At which biaxial strain in the (110) plane does the density of AlB3N4 (P-4m2) reach 3.604 g/cm³, within 0.010 g/cm³? Calculations with LDA in VASP 6.6.1 answer this. Each candidate setting must come from this list: -3, -1.5, 0, +1.5 and +3 %.

At 0 %, the calculation returns 3.535 g/cm³. The value so far is too low. Since stretching a crystal usually lowers its density, the next run moves to −3 %, which gives 3.682 g/cm³.

A straight line through the last two runs reaches the target at about −1.4 %. The nearest available setting is −1.5 %, and it gives 3.606 g/cm³. This result lies close enough to the target of 3.604 g/cm³, and the search ends after three runs.